Here 9 crystals that contain tin are searched for a volume per atom of 20.6 Å³, within 0.6 Å³, with one candidate at a time calculated by PBE in VASP. For every candidate the mean atomic mass is already known, as listed below.

```
candidate   structure  mean atomic mass (u)
Sn2P             C2/m                    89
MnSn2          I4/mmm                    97
CdSnBi2Te4      I-42m                   145
Cd3Sn2Pb11         Cm                   178
SnO2              P-1                    50
Cu2ZnSnS4         I-4                    55
Ta2Sn3       P6_3/mmc                   144
Ge3SnTe4          R3m                   106
ZnSnN2          P-3m1                    53
```

Since earlier results for crystals that contain tin show a higher mean atomic mass mostly going with a larger volume per atom, the candidates are chosen accordingly. First comes Sn2P, with a volume per atom of 24.9 Å³. Too high a result calls for a lower mean atomic mass, and Cu2ZnSnS4, with 55 u, gives 20.5 Å³. The crystal thus meets the target within the tolerance, and the search ended.